### Search for a target substitution energy among point defects in crystals that contain gallium

Which of 10 point defects in crystals that contain gallium has a substitution energy of 6.296 eV, within 0.100 eV? To answer this, the substitution energy is computed for each candidate in turn, with PBEsol in Quantum ESPRESSO.

The table below lists the change in volume per atom of each candidate as obtained in earlier calculations.

```
candidate   crystal structure                      defect  change in volume (%)
Li5GaTeN2              P4/mmm  Cl-doped, cell of 36 atoms                 −1.43
YGa4InN6                 P3m1  As-doped, cell of 36 atoms                  3.78
AlGa2N3                Cmc2_1  Pb-doped, cell of 24 atoms                  5.75
GaInO3                    R3c  Ge-doped, cell of 40 atoms                  0.84
GaBP2                    P3m1  Si-doped, cell of 36 atoms                 −0.78
GaIn3N4                  P3m1   C-doped, cell of 32 atoms                  0.40
GaIn2SbAs2               P3m1  Zn-doped, cell of 24 atoms                 −1.08
ScZnGaO4                  R3m   F-doped, cell of 28 atoms                  2.26
Ga2InAsP2                P3m1   S-doped, cell of 24 atoms                  1.15
GaIn2P3                  P3m1  Mg-doped, cell of 24 atoms                 −0.69
```

For point defects in crystals that contain gallium, a larger change in volume per atom has in earlier results usually been accompanied by a higher substitution energy. The next candidate was selected accordingly.

Starting with C-doped GaIn3N4, the calculated value is 3.189 eV. The result lies below the target, so As-doped YGa4InN6, whose change in volume per atom is larger at 3.78 %, is calculated next. It yields 1.013 eV. For As-doped YGa4InN6, the value departs from the target against the expected trend. This shows that other factors besides the change in volume per atom play a part. The search continues. To raise the result, a candidate with a larger change in volume per atom is selected: Pb-doped AlGa2N3 (5.75 %), giving 6.242 eV. As the result lies within the tolerance, the search ended with this crystal.